# Reaching a target mean nearest-neighbour distance in TiMoN2 (P-6m2) through the thickness of a film with (11-20) faces

The task is to find the thickness of a film with (11-20) faces that gives TiMoN2 (P-6m2) a mean nearest-neighbour distance of 1.9778 Å within 0.0040 Å. Each run is a PBE calculation in VASP. We can run the calculations at 4.3, 5.8, 7.2 and 8.7 Å and at no other setting.

The first run, at 5.8 Å, gives 2.0168 Å. The result lies above the target, so a second point is needed to find the direction. At 4.3 Å the value is 1.9778 Å. That meets the target within the tolerance, and the search ends there.